This search covers 11 crystals that contain sulfur. The goal is a band gap of 2.4 eV, within 0.1 eV. Each candidate is calculated in turn with HSE06+D3(BJ) in VASP. The structures used here come from an earlier relaxation with PBEsol.

Each candidate has a known mean atomic mass. These values are listed here.

```
candidate  structure  mean atomic mass (u)
Cd3SeS2        I-4m2                    80
Zn5HgS6         P3m1                    60
Ge2Se3S           C2                    69
BiSbTe2S          Cm                   124
Ca8Bi4SO        Cmmm                    86
Cd2HgSeS2       P3m1                    95
RbLiS         P4/nmm                    41
Mg2TeS          P3m1                    52
CaGeCS          Pmm2                    39
In2S3           R-3c                    65
CdHgS2           R3m                    94
```

The choice of candidate relies on earlier results for crystals that contain sulfur. In those results, the band gap is mostly smaller where the mean atomic mass is higher.

The search starts with RbLiS. The result is 4.0 eV.

This lies above the target. Next is Ca8Bi4SO, whose mean atomic mass is higher, at 86 u. Its result is 1.4 eV.

By a straight line through the last two results, the target lies near a mean atomic mass of 69 u. The next candidate is Ge2Se3S, with 69 u. It gives 2.4 eV.

This matches the target of 2.4 eV within the tolerance. The search ends with this crystal.